**Setting the volume per atom of Ca2SiO4 (Pnma) by variation of biaxial strain in the (100) plane**

At which biaxial strain in the (100) plane does the volume per atom of Ca2SiO4 (Pnma) reach 14.261 Å³, within 0.030 Å³? This is determined by calculations with PET-OMat-S in UPET 0.3.1. Calculations can be carried out at -2, -1, 0, +1 and +2 % and at no other settings.

At 0 %, 14.127 Å³ is obtained.
Result so far: too low. It is known that stretching a crystal usually gives it more volume. Accordingly, +1 % was run next and gave 14.274 Å³.
This is within the tolerance, and the search ends.